We search 9 crystals that contain selenium for a band gap of 2.421 eV, within 0.080 eV, calculating one candidate after another with r2SCAN+D3(BJ) as implemented in the unnamed code. The crystal structures had been relaxed beforehand with PBEsol.

The candidates and their known mean atomic mass are as follows.

```
candidate      structure  mean atomic mass (u)
Zn5Se2S3              C2                    58
Zn7HgTe2Se6         Amm2                    87
Be7HgTe2Se6         Amm2                    62
Mg7HgTe2Se6         Amm2                    69
Na4Sb4Se7S           R3m                    73
Ag4Sb4Se7S           R3m                    94
Na3AgSb4Se7S          Cm                    78
Cd7HgTe2Se6         Amm2                   107
Na2Ag2Sb4Se7S         Cm                    83
```

Earlier work on crystals that contain selenium suggests a helpful rule for them: where the mean atomic mass is higher, the band gap is mostly smaller. This guides the choice.

Starting with Cd7HgTe2Se6, the calculation gives 0.685 eV.

The value falls short, so we move to Na3AgSb4Se7S, with a lower mean atomic mass of 78 u, and obtain 0.530 eV.

Contrary to expectation, Na3AgSb4Se7S takes us further from the target. The mean atomic mass is evidently not the whole story, and the search continues. Since the result is below the target, the next candidate should have a lower mean atomic mass. We pick Zn5Se2S3 (58 u), which gives 2.398 eV.

It therefore matches the target of 2.421 eV, and the search is complete.